Which of the single layers has the wanted electron affinity

This record follows a search through 12 single layers for an electron affinity of 4.371 eV, within 0.100 eV. Each candidate is calculated in turn with TPSS, using VASP 6.6.1. Before these calculations, all structures had been relaxed with PBEsol.

The table below lists the band gap of each candidate, taken from earlier calculations.

| candidate | band gap (eV) |
|---|---|
| HfS2 | 1.259 |
| WMoS2O2 | 1.287 |
| GeS | 1.393 |
| PtSnSe4 | 0.951 |
| InCl | 2.815 |
| As2Te3 | 0.671 |
| PtSnSe2S2 | 0.877 |
| BiSbS3 | 1.575 |
| InI | 2.099 |
| WMoO4 | 1.174 |
| HfSe2 | 0.556 |
| As2S3 | 1.130 |

The choice is guided by what earlier results show for single layers: where the band gap is larger, the electron affinity is mostly smaller.

First we calculate HfSe2, which gives 4.976 eV. The result lies above the target, so the search moves to a larger band gap. PtSnSe4, at 0.951 eV, gives 4.562 eV. A straight line through the two latest results meets the target at a band gap of about 1.133 eV, so the next candidate is As2S3, at 1.130 eV. It yields 4.340 eV. This crystal meets the target of 4.371 eV, and the search stops after three runs.